## Which biaxial strain in the (001) plane gives TeSe5 (C2) the strain normal to the plane I wanted

Here the goal is a strain normal to the plane of -1.38 % for TeSe5 (C2), to within 0.10 %, by adjusting the biaxial strain in the (001) plane. I did the calculations with PBE+D3(BJ) in VASP 6.6.1. Keep in mind that I can only compute at -2.4, -1.2, +1.2 and +2.4 %.

At +1.2 % the first calculation gives -0.71 %. So far the value is too high. We know that a crystal that is stretched in a plane usually gets thinner across it, so the next setting I tried was +2.4 %. It gave -1.42 %.

That falls inside the tolerance, and the search took two runs in total. I'd expect exactly -1.38 % at around +2.33 %, interpolating between the runs.